Target: a mean nearest-neighbour distance of 2.5531 Å (tolerance 0.0006 Å) for Sc2Pt3Si2 (Pbam), adjusted through the biaxial strain in the (010) plane. Method: PBE, VASP 6.6.1. Calculations are available only at 0, +0.75, +1.5 and +2.25 %.

The first run, at +0.75 %, gives 2.5445 Å.

The value obtained so far is too low, and stretching a crystal usually moves its atoms apart. The search therefore moved to +1.5 %, where the result is 2.5487 Å.

A linear estimate based on the last two runs gives about +2.29 %. Of the available settings, +2.25 % is closest. It yields 2.5532 Å.

This is within the tolerance, and the search ends after three runs.